Control of minimum direct gap in Ag2SO4 (Fddd) by biaxial strain in the (100) plane

This memo describes a search for the biaxial strain in the (100) plane at which Ag2SO4 (Fddd) has a minimum direct gap of 1.360 eV, with a tolerance of 0.005 eV. The calculations use PBEsol in CP2K. The calculations were performed on structures that had been relaxed beforehand with r2SCAN. Calculations are available only at the following settings: -3, -2, -1 and 0 %.

The first run, at 0 %, gives 1.329 eV. The first run used the setting at one end of the available range, and its result was too low. Only settings on one side therefore remain, and the next run uses -2 %. It gives 1.394 eV. Drawing a straight line through the two most recent results gives an estimate of about -1.0 %. At -1 %, the nearest setting available, the value is 1.363 eV. This is within the tolerance of the target, and the search ends.